At which biaxial strain in the (10-10) plane does the strain normal to the plane of TaMoN2 (P-3m1) come to −0.89 %, within a tolerance of 0.10 %? This is established through calculations with PBE using CP2K. Calculations can be performed only at the following settings: -1.6, -0.8, +0.8 and +1.6 %.

An initial calculation at −1.6 % yields 1.29 %.

It is known that a crystal that is stretched in a plane usually gets thinner across it. As the value at this stage is too high, the search proceeds to +0.8 %, which gives −0.57 %.

The direction of the last step was correct, but its size was insufficient, so a run at +1.6 %, beyond the previous setting, follows. It gives −1.10 %.

No available setting reproduces the target of −0.89 % within the tolerance. It lies between the results for the neighbouring settings +0.8 % and +1.6 %, of which +1.6 % comes closer, giving −1.10 %. A straight line through the two results reaches the target at approximately +1.28 %.